Which of 10 sheets that contain iodine has an electron affinity of 3.764 eV, within 0.090 eV? To answer this, the electron affinity is calculated for one candidate at a time with PBE+D3(BJ) in VASP 6.6.1.

Known from earlier calculations, the band gap of the candidates is as follows.

| candidate | form | band gap (eV) |
|---|---|---|
| SnPbI6 | 2 layers | 0.74 |
| Cd2AsI | single layer | 0.34 |
| YIO | 2 layers | 3.48 |
| SrPbI2Br2 | 2 layers | 2.83 |
| SnPb3I8 | 2 layers | 2.16 |
| MgI2 | 2 layers | 3.58 |
| LiInI2Br2 | 2 layers | 1.57 |
| BiIO | 2 layers | 1.58 |
| MgPb3I8 | single layer | 2.68 |
| TiPbI3Cl3 | single layer | 1.21 |

Among sheets that contain iodine, a larger band gap has mostly gone with a smaller electron affinity in earlier results. The choice of candidate follows this. Calculation begins with SnPbI6, which gives 5.335 eV. This is too high, so a crystal with a larger band gap comes next: MgPb3I8, whose band gap is 2.68 eV. It gives 3.509 eV. Joining the last two results by a straight line gives a band gap of roughly 2.41 eV for the target. With a band gap of 2.16 eV, SnPb3I8 is the closest of those left, and its result is 3.801 eV. Since its value falls within the tolerance, this crystal is the one sought.